**Search over share of Cl replaced by Br for a specified lattice parameter a of LiCl (rock salt)**

At what share of Cl replaced by Br does LiCl (rock salt) have a lattice parameter a of 5.4127 Å, within 0.0200 Å? This is determined by calculation, using PBEsol in the unnamed plane-wave code. Only the settings 0, 25, 50, 75 and 100 % are available for calculation.

Starting at 50 %, the value obtained is 5.2514 Å.

That is too low. To establish the direction, a second run at 0 % was made, giving 5.0641 Å.

Drawing a straight line through the two most recent results puts the target near 93 %. At 100 %, the closest available setting, the result is 5.4109 Å.

This is within tolerance of the target, so the search ends after three runs.

The table below lists each run in turn, from first to last.

| share replaced (%) | a (Å) |
|---|---|
| 50 | 5.2514 |
| 0 | 5.0641 |
| 100 | 5.4109 |